Finding the share of Zn replaced by Ag at which ZnPt (P4/mmm) reaches a target lattice parameter a

We determine at what share of Zn replaced by Ag the lattice parameter a of ZnPt (P4/mmm) comes to 2.8254 Å within a tolerance of 0.0040 Å. The calculations are carried out with PBEsol in the unnamed code. Only the settings 0, 25, 50, 75 and 100 % are admissible in the runs, which means that the search proceeds over these values alone.

The first run, at 50 %, gives 2.7930 Å.

The result lies below the target. One run alone does not reveal the direction in which to move, so we try 25 % next and obtain 2.8276 Å.

That is close enough to the target, so the search stops at this point, having taken two runs.